We determine the biaxial strain in the (0001) plane at which the volume per atom of TiTaSi2 (R-3m) reaches 15.945 Å³ within 0.020 Å³, using PBEsol calculations in VASP 6.6.1. The accessible settings are limited to -3, -2, -1 and 0 %.

A first calculation at 0 % returns 16.258 Å³.

The value so far is too high. Since stretching a crystal usually gives it more volume, the next run uses -2 % and gives 16.075 Å³.

A straight line through the last two runs reaches the target near -3.4 %. The nearest available setting, -3 %, gives 15.955 Å³.

This value is within the tolerance, and the search stops here after three runs.